### Searching among antimony-doped crystals that contain sulfur for a chosen substitution energy

Here 9 antimony-doped crystals that contain sulfur are screened for a substitution energy of 2.45 eV, within 0.10 eV. The substitution energy of each candidate is computed separately with r2SCAN+D3(BJ) in VASP.

The table below lists the change in volume per atom for each candidate. The values come from earlier calculations.

```
candidate   crystal structure                      defect  change in volume (%)
TiSnSe2S2                P3m1  Sb-doped, cell of 24 atoms                   3.0
ZrSnSe3S                 P3m1  Sb-doped, cell of 24 atoms                   0.4
WMoSe2S2                P-6m2  Sb-doped, cell of 24 atoms                   1.6
PdPtTeS                   R3m  Sb-doped, cell of 28 atoms                   1.8
Pt3Se4S2                 P3m1  Sb-doped, cell of 36 atoms                  −0.8
TaSnSeS3                   Pm  Sb-doped, cell of 24 atoms                   0.5
W2Mo2Se3S5               P3m1  Sb-doped, cell of 36 atoms                   1.6
W3MoS8                  P-6m2  Sb-doped, cell of 36 atoms                   1.8
Sn4SeS7                    Pm  Sb-doped, cell of 24 atoms                   0.4
```

Earlier results for antimony-doped crystals that contain sulfur point to a relation between change in volume per atom and substitution energy. A larger change in volume per atom mostly comes with a higher substitution energy. The search is guided by this relation.

The first calculation is for Sb-doped Sn4SeS7. It yields a substitution energy of 1.13 eV. Being below the target, this calls for a candidate with a larger change in volume per atom. Sb-doped WMoSe2S2, at 1.6 %, gives 2.38 eV. This value is within the tolerance. The search thus ends after two runs with this crystal.